Value of the pressure for a chosen lattice parameter a in BaHg (CsCl type)

For BaHg (CsCl type), the pressure is sought at which the lattice parameter a comes to 4.1104 Å within 0.0030 Å. The runs use r2SCAN in VASP. Calculations are available only at the following settings: 0, 0.5, 1 and 1.5 GPa.

At 0 GPa, the first run yields 4.1565 Å.

The result is too high, and because pressure usually shortens the lattice parameters, the next setting is 1 GPa. It yields 4.1110 Å.

This is within the tolerance, which ends the search after two runs.